We search 11 crystals that contain nitrogen for one with a Young's modulus of 81 GPa, within 10 GPa, and calculate each candidate in turn with PET-OMAD-S in UPET.

The following table gives the volume per atom of the candidates, taken from earlier calculations.

```
candidate          volume per atom (Å³)
Sc4Ga3InN8 (P2/m)                10.860
Sc2AlGaN4 (P2/m)                 10.007
Ga7P3N4 (R3m)                    14.759
Sc3GaN4 (Cmmm)                   10.744
Hf2Nb5N7 (C2/m)                  10.763
Sc4InB2N7 (Cm)                   11.356
Sr6TeCN2 (P4/mmm)                25.063
NbRuCN (P-6m2)                   11.803
AlIn3Sb3N (Pmm2)                 27.341
Ti2Nb2CN3 (P4mm)                 10.108
MgMoN2 (P-6m2)                    9.896
```

Earlier results for crystals that contain nitrogen suggest a rule of thumb. If the volume per atom is larger, the Young's modulus is mostly lower, and this steers the search.

Our first calculation, for Sc2AlGaN4, yields 316 GPa.

Too high, so we pick Sr6TeCN2, with a larger volume per atom of 25.063 Å³, and get 86 GPa.

The search therefore ends with this crystal as the one we are looking for.